**Tuning the volume per atom of AlNi (CsCl type) through the biaxial strain in the (111) plane**

The aim is to find the biaxial strain in the (111) plane that brings the volume per atom of AlNi (CsCl type) to 12.12 Å³ within 0.04 Å³. We calculate this with PBE in VASP 6.6.1. We compute this quantity only at 0, +1.5, +3 and +4.5 %.

At +4.5 %, the calculation yields 12.98 Å³. Because stretching a crystal usually gives it more volume and the present value is too high, we choose +1.5 % as the next setting. It gives 12.38 Å³.

From a linear estimate, the target lies at about +0.2 %. The nearest setting we can use is 0 %, and it yields 12.11 Å³. With this value inside the tolerance around the target of 12.12 Å³, the search concludes.